## Which of the crystals of space group C2/c has the wanted density

Among 12 crystals of space group C2/c, we look for a density of 14.5 g/cm³, within 0.5 g/cm³. Calculations with PBE in SIESTA test the candidates one after another.

Known beforehand is the mean atomic mass of each candidate:

<table>
<tr><th>candidate</th><th>mean atomic mass (u)</th></tr>
<tr><td>Sr2InPd2</td><td>101</td></tr>
<tr><td>CoH2SeO5</td><td>24</td></tr>
<tr><td>BaS2</td><td>67</td></tr>
<tr><td>AuPt3</td><td>196</td></tr>
<tr><td>Ba2ZnO3</td><td>65</td></tr>
<tr><td>CaVCl5</td><td>38</td></tr>
<tr><td>MgZn2</td><td>52</td></tr>
<tr><td>Al2O3</td><td>20</td></tr>
<tr><td>NiAs2</td><td>70</td></tr>
<tr><td>Li2ZrO3</td><td>26</td></tr>
<tr><td>TiTa2W</td><td>148</td></tr>
<tr><td>Mg2Zn</td><td>38</td></tr>
</table>

For crystals of space group C2/c, earlier results help. When the mean atomic mass is higher, the density is mostly higher as well. The choice follows this trend.

First up: Ba2ZnO3, with a density of 6.0 g/cm³.

The value is below the target. Next is TiTa2W, with a higher mean atomic mass of 148 u. It gives 14.2 g/cm³.

That is close enough to 14.5 g/cm³. The search ends after two runs.